Target density of states at the Fermi level among crystals that contain gallium

A density of states at the Fermi level of 0.313 states/eV per atom, within 0.010 states/eV per atom, is looked for among 9 crystals that contain gallium. Candidates are calculated singly with PBEsol in GPAW 26.7.0. The calculations were done on structures that had previously been relaxed with PBE.

The candidates are listed with their known mean atomic mass.

| candidate | structure | mean atomic mass (u) |
|---|---|---|
| GaInGeSe4 | I-4m2 | 82 |
| Ga2In2AsN3 | Cm | 61 |
| GaCu2Ag3Pd2 | Pmmm | 92 |
| Al2Ga2AsN3 | Cm | 39 |
| Ga2Sb2AsN3 | Cm | 62 |
| TaGaB4 | Pmmm | 49 |
| GaGeBiSe4 | I-4m2 | 95 |
| GaCu7 | P2/m | 64 |
| GaNi2Cu2Ag3 | Pmmm | 80 |

For crystals that contain gallium, earlier results indicate that the density of states at the Fermi level is mostly higher when the mean atomic mass is higher. This trend was applied when selecting candidates.

Al2Ga2AsN3 is calculated first, and its density of states at the Fermi level comes out as 0.074 states/eV per atom. Too low a value is found, so the search moves to a higher mean atomic mass. For GaInGeSe4, with 82 u, 0.350 states/eV per atom is obtained. The linear estimate from the last two results is a mean atomic mass of about 76 u. The remaining candidate nearest to that is GaNi2Cu2Ag3, at 80 u, and it gave 0.310 states/eV per atom. Since the result lies within the tolerance of the target, the search among the crystals is ended here, after three runs.